**A search over films that contain magnesium for a set surface energy**

This example searches among 13 films that contain magnesium. The goal is a surface energy of 1.599 J/m², within 0.060 J/m². Each run calculates one candidate with SevenNet-l3i5 in SevenNet. The table lists the mean nearest-neighbour distance for each candidate. These values come from earlier calculations.

| candidate | crystal structure | film | mean nearest-neighbour distance (Å) |
|---|---|---|---|
| MgZnF4(100) | Cmmm | 13.4 Å | 2.001 |
| MgFeB4(11-20) | P6/mmm | 7.5 Å | 1.914 |
| Mg2TeS(010) | Cm | 6.5 Å | 2.510 |
| MgSiN2(100) | Pna2_1 | 8.0 Å | 1.779 |
| MgHgTeSe(11-20) | R3m | 6.7 Å | 2.657 |
| Mg2Sn(111) | antifluorite | 11.7 Å | 2.905 |
| Mg2Cd3Te4Se(010) | Cm | 6.9 Å | 2.728 |
| La2MgMnO6(11-20) | R-3 | 11.0 Å | 2.017 |
| LiMg2Pt(110) | Heusler | 11.3 Å | 2.722 |
| Mg2SeS(11-20) | P3m1 | 6.2 Å | 2.450 |
| Mg3SeO2(11-20) | P-3m1 | 8.3 Å | 2.170 |
| MgTa2O6(001) | P4_2/mnm | 9.2 Å | 1.896 |
| MgHf2O5(001) | Cmcm | 15.5 Å | 1.988 |

Among films that contain magnesium, a larger mean nearest-neighbour distance mostly goes with a lower surface energy. This is known from earlier results, and it guides our choice. First we calculate Mg2SeS(11-20). This gives 0.530 J/m². This is too low. So we pick a crystal with a smaller mean nearest-neighbour distance: MgSiN2(100), with 1.779 Å. It gives 1.893 J/m². A straight line through the last two results puts the target at a mean nearest-neighbour distance of about 1.924 Å. Of the crystals left, MgFeB4(11-20) comes nearest, with 1.914 Å. It gives 1.593 J/m². The search ends here, since this crystal is the one we looked for.